The question is at which biaxial strain in the (001) plane the density of Ni3PtSi4 (Pm) reaches 8.01 g/cm³, within 0.01 g/cm³. Calculations with PBEsol in VASP provide the answer. Only the settings -2.4, -1.6, -0.8 and 0 % can be examined, as the runs are restricted to these values.

The first calculation, at 0 %, gives 7.95 g/cm³. It is known that stretching a crystal usually lowers its density. As the result so far was too low, the search continued with -0.8 %, yielding 8.01 g/cm³. This is close enough to the target of 8.01 g/cm³, and the search ended after two runs.